### Finding the biaxial strain in the (001) plane that gives RbKCu2O4 (Amm2) a target volume per atom

The goal is the biaxial strain in the (001) plane that brings the volume per atom of RbKCu2O4 (Amm2) to 18.58 Å³, within 0.04 Å³. We calculate with PBEsol in VASP. For this question, the data set offers runs at -1.6, -0.8, 0, +0.8 and +1.6 % and nowhere else.

We start at 0 % and obtain 18.40 Å³. So far the result is too low. Because stretching a crystal usually gives it more volume, the next run uses +1.6 % and obtains 18.77 Å³. A straight line through the two latest runs hits the target at roughly +0.78 %. At +0.8 %, the nearest available setting, the result is 18.59 Å³. With this result inside the tolerance, the search is complete.